This page records a search for the pressure that gives SnS2 (P6_3mc) a lattice parameter a of 3.61 Å, within 0.01 Å. All runs were made with rev-vdW-DF2 in VASP 6.6.1. Runs may be carried out at 0, 2, 4, 6 and 8 GPa, and at no other settings.

First, 0 GPa is tried. This gives 3.69 Å. Because pressure usually shortens the lattice parameters, a value that is too high indicates on which side the next setting should lie. The setting 4 GPa was taken and yielded 3.63 Å.

From a straight line through the last two results, the target is expected near 5.3 GPa. The run is made at 6 GPa and gives 3.61 Å. Since the tolerance is satisfied, the search stops at this point, after three runs.